# Screening crystals that contain indium for one particular maximum zone-centre phonon frequency without LO shift

The task is to find, among 10 crystals that contain indium, one with a maximum zone-centre phonon frequency without LO shift of 263 cm⁻¹, give or take 20 cm⁻¹. Each candidate is calculated in turn with SevenNet-0+D3(BJ) in SevenNet. Earlier calculations already give the mean nearest-neighbour distance of each candidate. The table below lists them.

\begin{tabular}{lrr}
\hline
candidate & structure & mean nearest-neighbour distance (Å) \\
\hline
InS & P6\_3/mmc & 2.5309 \\
ScAl2InO6 & P2\_1/c & 1.8410 \\
Sc4InN5 & Immm & 2.2289 \\
In2SeS & P-6m2 & 2.5976 \\
In6Se5S & Cm & 2.6280 \\
InSbTe2S & R3m & 2.8584 \\
CaInAs & P3m1 & 2.8322 \\
Ga3InTe4 & P3m1 & 2.6201 \\
Ga2InN3 & Immm & 2.1295 \\
ScInN2 & I4\_1/amd & 2.2482 \\
\hline
\end{tabular}

For crystals that contain indium, the mean nearest-neighbour distance and the maximum zone-centre phonon frequency without LO shift tend to move in opposite directions. Earlier results show that a larger mean nearest-neighbour distance mostly means a lower maximum zone-centre phonon frequency without LO shift. The search follows that hint.

1. The first calculation is for In2SeS. It yields 284 cm⁻¹.
2. That is too high, so the next candidate should have a larger mean nearest-neighbour distance. The choice is In6Se5S, whose mean nearest-neighbour distance is 2.6280 Å. It gives 263 cm⁻¹.

This crystal is the one the search was looking for.